Which biaxial strain in the (001) plane brings the in-plane stress of SiGe2Sn3 (Imm2) to −1.4 GPa, within 0.1 GPa, was established by successive GFN1-xTB calculations with tblite. Calculations are available only at -2, -1, +1 and +2 %, so the search is confined to these settings.

The value obtained at +2 %, the starting point, is 1.3 GPa.

It is known that more stretching needs more tensile stress. As the result so far was too high, the search continued with −1 %, yielding −0.7 GPa.

A straight line through the last two results reaches the target at about −2.0 %. The nearest available setting is −2 %, which gives −1.4 GPa.

That result falls within the tolerance, which brought the search to an end.